A wanted density sought among crystals of space group C2/m that contain oxygen

A density of 6.97 g/cm³, to within 0.09 g/cm³, is the aim of a search among 8 crystals of space group C2/m that contain oxygen. Candidates are calculated one at a time with PBEsol in Quantum ESPRESSO 7.5. For every candidate, the mean atomic mass is already available, as listed below.

| candidate | mean atomic mass (u) |
|---|---|
| Mn3Zn2O8 | 32.6 |
| Ba2LaSbO6 | 63.1 |
| Mn3Cd2O8 | 39.8 |
| Y6TaNbO14 | 46.9 |
| Li5TaO5 | 26.9 |
| Mg2SiGeO6 | 24.5 |
| Mn3Hg2O8 | 53.4 |
| Ba2CaB2O6 | 39.3 |

It is known from earlier results for crystals of space group C2/m that contain oxygen that the density is mostly higher when the mean atomic mass is higher. The search is directed accordingly.

The search starts with Li5TaO5, giving 4.63 g/cm³.

The result falls short of the target, and a candidate with a higher mean atomic mass is therefore chosen, namely Mn3Hg2O8 (53.4 u). It yields 7.67 g/cm³.

A mean atomic mass of about 47.3 u is estimated for the target by a straight line through the last two points. Y6TaNbO14, with 46.9 u, comes nearest and yields 6.01 g/cm³.

From the results so far and the rule that guided the search, the wanted crystal is expected to have a mean atomic mass between 46.9 u and 53.4 u. No untried candidate falls in this range, so the search is ended here. The closest result was obtained for Mn3Hg2O8, with 7.67 g/cm³.